At which strain along [0001] under uniaxial stress does the volume per atom of GaIn4Sb3P2 (R3m) reach 30.45 Å³, within 0.02 Å³? This is answered by calculations with PBE+D3(BJ) in SIESTA. Calculations are available only at the following settings: 0, +0.8, +1.6 and +2.4 %.

The search starts at 0 %. The result there is 30.20 Å³. The value so far is too low. Since stretching a crystal usually gives it more volume, the next setting is +1.6 %, which gives 30.46 Å³. The target is reached within the tolerance after two runs, and the search ends here. By interpolation, 30.45 Å³ itself corresponds to about +1.538 %.